The task is to find the share of Al replaced by In at which AlAg (WC type) has a lattice parameter a of 3.2082 Å. A deviation of 0.0050 Å is allowed. Each run uses PBE in VASP 6.6.1. The calculations can be done only at 0, 25, 50, 75 and 100 %.

We start at 75 %. The result is 3.2219 Å. This value is too high. One run does not show which way to go. So we make a second run at 25 %. It gives 3.0557 Å.

The results at 25 % and 75 % lie on either side of the target. A run at 50 %, between them, gives 3.2100 Å. This result matches 3.2082 Å within the tolerance. So the search is complete.

The following table summarizes each run from the steps above. Rows appear in the order of the calculations.

| share replaced (%) | a (Å) |
|---|---|
| 75 | 3.2219 |
| 25 | 3.0557 |
| 50 | 3.2100 |